The aim is to find, among 12 crystals of three elements, one with a band gap of 3.226 eV to within 0.090 eV. Each candidate is calculated in turn with BLYP+D3(BJ) in SIESTA 5.4.2. The crystal structures had been relaxed with PBEsol before these calculations.

We start from the mean atomic mass of each candidate, already available and shown below.

<table>
<tr><th>candidate</th><th>mean atomic mass (u)</th></tr>
<tr><td>Ga2CdS4 (I-4)</td><td>54.30</td></tr>
<tr><td>KZnF3 (cubic perovskite)</td><td>32.29</td></tr>
<tr><td>AlGaO3 (Cm)</td><td>28.94</td></tr>
<tr><td>KCdF3 (cubic perovskite)</td><td>41.70</td></tr>
<tr><td>Ga2HgS4 (I-4)</td><td>66.90</td></tr>
<tr><td>Al5Sb3As2 (Imm2)</td><td>65.00</td></tr>
<tr><td>Bi3Se4Br (C2/m)</td><td>127.84</td></tr>
<tr><td>RbTlTe (Pnma)</td><td>139.15</td></tr>
<tr><td>ZnGa2S4 (I-4)</td><td>47.58</td></tr>
<tr><td>Al2GaP3 (Imm2)</td><td>36.10</td></tr>
<tr><td>Al5As2P3 (Imm2)</td><td>37.77</td></tr>
<tr><td>Ga3SbAs2 (Imm2)</td><td>80.13</td></tr>
</table>

In earlier results for crystals of three elements, the mean atomic mass and the band gap mostly moved in opposite directions, with a higher mean atomic mass matching a smaller band gap. This informs which candidate comes next.

The calculation for Ga3SbAs2, the first candidate, yields a band gap of 0.000 eV.

To raise the value, the next candidate has a lower mean atomic mass. This is AlGaO3 at 28.94 u, giving 3.211 eV.

With this, the crystal that was looked for is found.